Which share of As replaced by P gives Al5Sb2As3 (C2) a formation energy of −0.3417 eV/atom, allowing 0.0030 eV/atom? The answer comes from calculations with PBE, run in VASP 6.6.1. Runs can only be done at 0, 33.3, 66.7 and 100 %. Nothing in between is available.

Starting at 100 %, the calculation returns −0.4043 eV/atom.

Run 1 was at an end of the available range. The value was too low. The search continues on the one remaining side. Setting 33.3 % gives −0.3619 eV/atom.

From a linear estimate through the last two points, the target lies near 2 %. The closest available setting, 0 %, yields −0.3419 eV/atom.

The target of −0.3417 eV/atom is met within the tolerance, and the search finishes after three runs.